Calculations with HISS in the unnamed code determine at which biaxial strain in the (001) plane the strain normal to the plane of CdO (rock salt) comes to -1.6 % within 0.2 %. The available settings are limited to -1.6, -0.8, +0.8 and +1.6 %.

At +0.8 %, the first calculation yields -0.9 %.

The current value is too high. Since a crystal that is stretched in a plane usually gets thinner across it, the next run uses +1.6 % and gives -1.7 %.

This lies within the tolerance of the target, and the search ends here.

Between the runs, exactly -1.6 % corresponds to roughly +1.500 %.